Finding the biaxial strain in the (001) plane at which GaP (zinc blende) reaches a target lattice thermal conductivity at 300 K

At which biaxial strain in the (001) plane does the lattice thermal conductivity at 300 K of GaP (zinc blende) come to 105 W/(m K), within 1 W/(m K)? This was determined from PBEsol calculations in VASP 6.6.1. Only the settings -0.8, 0, +0.8 and +1.6 % are accessible in the present set of runs.

At +0.8 %, the initial calculation yields 101 W/(m K). The value falls short of the target, and with a single run the direction is unknown. At +1.6 %, a second calculation gives 95 W/(m K). The linear estimate from the last two runs is about +0.27 %. Choosing the nearest setting, 0 %, gives 105 W/(m K). No further settings were tried, as this value falls within the tolerance. The search thus required three runs.